## Volume per atom as a means of setting the pressure of Ni (diamond)

The aim here is to find the volume per atom for which Ni (diamond) has a pressure of 5 GPa, within 1 GPa, using PBEsol calculations in VASP. Runs are limited to 14.401, 15.027, 15.654, 16.279 and 17.532 Å³, and no intermediate settings are available.

At 16.279 Å³, the starting point, the result is −4 GPa. Physically, a smaller volume means a higher pressure. As the value so far is too low, the next run was made with 15.654 Å³, which yields 0 GPa. The last two results define a straight line that meets the target at about 14.87 Å³. At 15.027 Å³, the nearest setting available, the value is 5 GPa. This lies within the tolerance, and the search is complete after three runs in total.